Which of the crystals of space group Cmc2_1 has the wanted net spin moment per atom

Which of 13 crystals of space group Cmc2_1 has a net spin moment per atom of 0.271 μB, within 0.050 μB? We calculate the net spin moment per atom for one candidate at a time, using PBE in VASP. Earlier calculations provide a useful starting point. The table lists the mean nearest-neighbour distance of every candidate.

| candidate | mean nearest-neighbour distance (Å) |
|---|---|
| MnS | 2.368 |
| NiO | 1.919 |
| BaCuF4 | 2.123 |
| MgCu2O3 | 1.968 |
| TiTaO4 | 1.939 |
| BaNiF4 | 2.115 |
| Co3Ru | 2.491 |
| CaFeSO | 2.080 |
| Co3Ir | 2.524 |
| BaMnF4 | 2.197 |
| Co3Rh | 2.515 |
| CoO | 1.935 |
| TaVO4 | 1.938 |

Earlier results for crystals of space group Cmc2_1 show that those with a larger mean nearest-neighbour distance mostly have a larger net spin moment per atom. We use this to guide the choice. First in line is Co3Rh. The calculated net spin moment per atom is 1.446 μB. We are above the target, so the next crystal should have a smaller mean nearest-neighbour distance. MgCu2O3 fits, with 1.968 Å, and gives 0.276 μB. That is close enough to 0.271 μB, and the search ends with this crystal.